At which thickness of a film with (0001) faces does the mean nearest-neighbour distance of Ti3Al (P6_3/mmc) reach 2.7758 Å, within 0.0030 Å? We answer this with MACE-MPA-0 calculations in MACE 0.3.16. We can run the calculation only at 4.6, 6.9, 9.2 and 11.5 Å.

A first calculation at 6.9 Å returns 2.7517 Å.

The value falls short of the target, and one point alone gives no direction. We therefore run at 9.2 Å and find 2.7600 Å.

The direction is correct, yet the step falls short. The next run, at 11.5 Å, lies further on and yields 2.7743 Å.

Here the result reaches the target of 2.7758 Å within the tolerance, and the search ends.